### Finding a target maximum zone-centre phonon frequency without LO shift among crystals of space group Pmm2

Among 12 crystals of space group Pmm2, we want one whose maximum zone-centre phonon frequency without LO shift is 496.97 cm⁻¹, within 10.00 cm⁻¹. The maximum zone-centre phonon frequency without LO shift is calculated for each candidate in turn, with PET-OMat-S in UPET 0.3.1. We already have the mean nearest-neighbour distance of every candidate from earlier calculations. The table sums it up.

| candidate | mean nearest-neighbour distance (Å) |
|---|---|
| Mg2Cd2Te2SeS | 2.64 |
| Al8SbAs7 | 2.49 |
| FeCoNi3Pt3 | 2.60 |
| NiCuAuSn | 2.67 |
| GeSnPbC | 2.39 |
| CuAuPdSn | 2.77 |
| In6AsP5 | 2.59 |
| Co2Ni3PdRu2 | 2.55 |
| AlC2N | 1.67 |
| CaMgAsI | 2.76 |
| Zn3HgSe2S2 | 2.43 |
| Zn3Pt3Bi2 | 2.67 |

For crystals of space group Pmm2, earlier results point to a trend: as the mean nearest-neighbour distance goes up, the maximum zone-centre phonon frequency without LO shift mostly goes down. So a larger mean nearest-neighbour distance suggests a lower maximum zone-centre phonon frequency without LO shift, and we pick accordingly. First up is Zn3HgSe2S2, with a maximum zone-centre phonon frequency without LO shift of 296.91 cm⁻¹. The result is below target, so a smaller mean nearest-neighbour distance is called for. GeSnPbC has 2.39 Å and comes out at 497.53 cm⁻¹. This crystal fits the requirement, which wraps up the search after two runs.